Screening crystals that contain boron by effective hole mass

Among 10 crystals that contain boron, we look for one with an effective hole mass of 1.71 mₑ, to within 0.05 mₑ. Candidates are calculated one after another with SCAN in VASP.

From earlier calculations, the band gap of every candidate is known. The values are:

```json
[
  {"candidate": "BAs (zinc blende)", "band gap (eV)": 1.41},
  {"candidate": "B5SbAs2P2 (Imm2)", "band gap (eV)": 0.62},
  {"candidate": "ScBN2 (P-4m2)", "band gap (eV)": 0.99},
  {"candidate": "InBAsP (Pmn2_1)", "band gap (eV)": 0.48},
  {"candidate": "B5As4P (R3m)", "band gap (eV)": 1.34},
  {"candidate": "ScGaB2N4 (P-42m)", "band gap (eV)": 2.69},
  {"candidate": "In5BN6 (P31m)", "band gap (eV)": 0.38},
  {"candidate": "Al3BSb4 (P-4m2)", "band gap (eV)": 0.34},
  {"candidate": "BP (wurtzite)", "band gap (eV)": 1.23},
  {"candidate": "ScBO3 (R-3c)", "band gap (eV)": 4.85}
]
```

Within crystals that contain boron, earlier results show that candidates with a larger band gap mostly have a larger effective hole mass. The next candidate is chosen accordingly. For ScBN2, the first candidate, the calculated effective hole mass is 1.31 mₑ. The last result is too low, so the next candidate has a larger band gap: BAs, with 1.41 eV. It gives 0.23 mₑ. The rule of thumb fails for BAs, whose result moved away from the target. So the band gap is not sufficient as a guide, and the search proceeds. To raise the result, ScBO3 is taken next, with a larger band gap of 4.85 eV. It gives 1.73 mₑ. This crystal meets the target 1.71 mₑ within the tolerance, so it is the one sought. The search ends after three runs.